# Pressure as a handle on the density of N (Pa-3)

Using r2SCAN+D3(BJ) in the unnamed code, we vary the pressure for N (Pa-3) until its density comes to 1.50 g/cm³, within 0.03 g/cm³. We can run the calculations at 0, 1.5, 3 and 4.5 GPa, and at no other settings.

Our first run is at 0 GPa. It yields 1.09 g/cm³. The value so far is too low. Since pressure raises the density, the next run uses 1.5 GPa, which gives 1.37 g/cm³. We are closer, but not there yet. Going further, to 3 GPa, gives 1.51 g/cm³. This result is close enough to 1.50 g/cm³, so we stop here. If we interpolate between the runs, 1.50 g/cm³ itself corresponds to about 2.89 GPa.